The density of HfSiC2 (P6_3mc) as a function of pressure: search for the target value

The pressure at which the density of HfSiC2 (P6_3mc) reaches 7.664 g/cm³ within 0.020 g/cm³ is sought. It is determined by WC calculations with SIESTA. Runs are restricted to 0, 2.5, 5, 7.5 and 10 GPa, and no other settings can be used.

A first run is made at 0 GPa, giving 7.271 g/cm³. It is known that pressure raises the density. With the current value too low, 5 GPa was therefore chosen next, and 7.472 g/cm³ was obtained. A straight line through the last two runs reaches the target at about 9.8 GPa. The nearest available setting is 10 GPa, which gives 7.660 g/cm³. The target of 7.664 g/cm³ is thus met within the tolerance, and the search is concluded after three runs.